Selection of a crystal with a given ionisation energy from films that contain sulfur

Which of 11 films that contain sulfur has an ionisation energy of 6.59 eV, within 0.08 eV? The ionisation energy is calculated with r2SCAN in VASP 6.6.1, one candidate at a time.

The table below lists the candidates together with their mean nearest-neighbour distance, as obtained in earlier calculations.

```
candidate,crystal structure,film,mean nearest-neighbour distance (Å)
CdHgS2(110),Pmn2_1,14.6 Å,2.497
Cu2SnS3(010),Cc,17.5 Å,2.297
RbKS3(100),Cmc2_1,14.7 Å,2.525
SnPb4TeS4(11-20),R3m,6.3 Å,2.672
K4HfCS6(010),Imm2,5.7 Å,2.379
Ba2S3(110),I4_1md,4.2 Å,2.616
GaCuS2(110),I-42d,5.6 Å,2.228
Sn2Pb3Se4S(11-20),R3m,8.5 Å,2.768
KSbS2(001),C2/c,11.7 Å,2.608
ZnGa2S4(101),I-42m,18.6 Å,2.260
ZrSnS4(110),Imma,7.7 Å,2.443
```

The choice is guided by earlier results for films that contain sulfur, in which the ionisation energy is mostly lower where the mean nearest-neighbour distance is larger.

Starting with RbKS3(100), the result is 4.79 eV. As the value lies below the target, ZnGa2S4(101) is selected, having a smaller mean nearest-neighbour distance of 2.260 Å. It gives 6.58 eV. This is the crystal that was sought, and the search ends after two runs.